The minimum direct gap of CO2 (Pnma) should come to 8.69 eV, within 0.01 eV. The pressure that achieves this is sought with HSE06+D3 in VASP. The available settings are 0, 1, 2 and 3 GPa, and nothing in between can be run.

At 0 GPa, the first result is 8.44 eV. Run one took an extreme setting and fell short. Settings on one side are all that is left. Trying 2 GPa gives 8.62 eV. The last two results, joined by a straight line, point to about 2.8 GPa. At 3 GPa, the closest setting, the value is 8.69 eV. Close enough to 8.69 eV. The search stops after three runs.